### Finding a wanted density within crystals of space group P4/mmm

Which of 10 crystals of space group P4/mmm has a density of 8.602 g/cm³, within 0.300 g/cm³? To answer this, r2SCAN calculations in the unnamed plane-wave code were run for one candidate at a time. For all candidates, the mean atomic mass was known beforehand:

\begin{tabular}{lr}
\hline
candidate & mean atomic mass (u) \\
\hline
TaAl2Cu & 74.61 \\
ZrHfAsC & 89.16 \\
La2YAl3O9 & 39.44 \\
KLaCr2O6 & 37.80 \\
TiTa2Ru3 & 118.83 \\
IrW & 188.03 \\
Y2Sc5GaN8 & 36.52 \\
Zr3HfO8 & 48.35 \\
PrYH6 & 29.48 \\
Cs2AuPCl6 & 70.65 \\
\hline
\end{tabular}

Among crystals of space group P4/mmm, a higher mean atomic mass had mostly gone with a higher density in earlier results. The search used this as a guide, within crystals of space group P4/mmm only. The search began with Cs2AuPCl6, which gave 4.239 g/cm³. The result lay below the target. The next candidate, TiTa2Ru3, had a higher mean atomic mass (118.83 u) and gave 12.933 g/cm³. A linear estimate from the last two results placed the target near a mean atomic mass of 94.83 u. The closest candidate left was ZrHfAsC, at 89.16 u, which gave 8.951 g/cm³. A straight line through the last two results put the target at a mean atomic mass of about 86.56 u. Of the remaining candidates, TaAl2Cu came nearest (74.61 u) and gave 8.445 g/cm³. It matched 8.602 g/cm³ within the tolerance, which identified it as the crystal looked for. The search took four runs.